Our goal is a density of 5.321 g/cm³ for CuBr (zinc blende), within 0.010 g/cm³, and the setting we can change is the pressure. We find it by running PBE+D3 calculations in SIESTA 5.4.2. To answer this, we work with a short list of settings: 0, 0.5, 1, 1.5 and 2 GPa. No other settings can be used for the runs.

The search starts at 0 GPa, where the result is 5.211 g/cm³.

At this point the result is too low. Here a basic fact helps us: pressure raises the density. Following it, we choose 1 GPa for the next run and obtain 5.315 g/cm³.

This is within the tolerance, so we stop. In total the search needed two runs.